### Selecting from crystals of four elements by mean nearest-neighbour distance

Calculations with HISS in the unnamed code, one candidate at a time, are to find which of 10 crystals of four elements has a mean nearest-neighbour distance of 2.7556 Å within 0.0300 Å. The candidates and their known mean atomic mass are these:

```
candidate           mean atomic mass (u)
Li2InSbSe4 (I-4m2)                  70.8
LiScRhSb (F-43m)                    69.1
Ba3TiTa2O9 (P-3m1)                  64.4
LiYRhSb (F-43m)                     80.1
CoNi2RuSi8 (R-3m)                   41.8
BaTi2PbO6 (Pmm2)                    53.6
BaCaTi2O6 (Pmm2)                    36.9
AlGa4InN6 (Cmmm)                    42.1
LiLuRhSb (F-43m)                   101.6
Ba2HfTiO6 (P4/mmm)                  59.7
```

In crystals of four elements, as earlier results show, the mean nearest-neighbour distance mostly rises with the mean atomic mass, being larger where the mean atomic mass is higher, and the choice follows this.

The first candidate is BaCaTi2O6, with a mean nearest-neighbour distance of 2.0130 Å.

Since the result is too low, LiYRhSb is taken next, with its higher mean atomic mass of 80.1 u. It gives 2.8496 Å.

A straight line through the two latest results suggests a mean atomic mass near 75.2 u. The remaining crystal closest to it is Li2InSbSe4 (70.8 u), with a result of 2.7574 Å.

This is the crystal in question, and no further candidates need be examined.